Among 8 crystals that contain lithium, one with a Young's modulus of 12 GPa, within 3 GPa, is sought. Calculations use SevenNet-l3i5 in SevenNet, one candidate per run.

Known formation energies of the candidates, from earlier calculations, are as follows.

| candidate | structure | formation energy (eV/atom) |
|---|---|---|
| NaLi4F5 | I4/mmm | -2.8909 |
| Li2La | cubic Laves | 0.0818 |
| Li2Al3AuO6 | C2/m | -2.3481 |
| LiBiO3 | R32 | -1.2020 |
| Sr3LiTaO6 | R-3c | -2.8289 |
| Li2Al3AgO6 | C2/m | -2.3434 |
| LiIn3P2Te2 | P-4m2 | -0.4363 |
| SrLi2TaNbO7 | P4/mmm | -2.7065 |

Earlier results for crystals that contain lithium show that a higher formation energy mostly goes with a lower Young's modulus. This guides the choice among crystals that contain lithium. First run: SrLi2TaNbO7, giving 167 GPa. Since the value exceeds the target, Li2La is chosen next for its higher formation energy of 0.0818 eV/atom. Result: 10 GPa. This is the crystal sought, and the search ends.